This memo records a search among 11 crystals of space group P3m1 for a maximum zone-centre phonon frequency without LO shift of 341.8 cm⁻¹ within 20.0 cm⁻¹, calculating one candidate at a time with PET-OMAD-S+D3(BJ) in UPET 0.3.1.

For each candidate, bulk modulus is already available from earlier calculations:

```
candidate   bulk modulus (GPa)
Al2Ga5InS8                  42
Ga6As5P                     72
AlGaIn4P6                   74
Sc2AlGaN4                  164
Ga5In3N8                   162
AlGa2As2P                   76
Zn2Cd2TeS3                  62
Sc2AlInN4                  148
Zn2IN                       58
Zn2PCl                      46
ZnSiN2                     191
```

Guide for crystals of space group P3m1: a higher bulk modulus mostly means a higher maximum zone-centre phonon frequency without LO shift, according to earlier results.

1. Starting with Ga5In3N8, the calculated maximum zone-centre phonon frequency without LO shift is 701.1 cm⁻¹.
2. Since the value exceeds the target, Ga6As5P is chosen next for its lower bulk modulus of 72 GPa. Result: 361.4 cm⁻¹.

The target of 341.8 cm⁻¹ is met by this crystal, and the search stops here.